r2SCAN+D3(BJ) calculations with GPAW locate the strain along [111] under uniaxial stress giving NaF (rock salt) a mean nearest-neighbour distance of 2.286 Å (tolerance 0.001 Å). Calculations are available only at -1, 0, +1 and +2 %.

At 0 %, the result is 2.289 Å. Because stretching a crystal usually moves its atoms apart, a value that is too high points to −1 %. It gives 2.286 Å. The result lies within tolerance, so the search stops after two runs.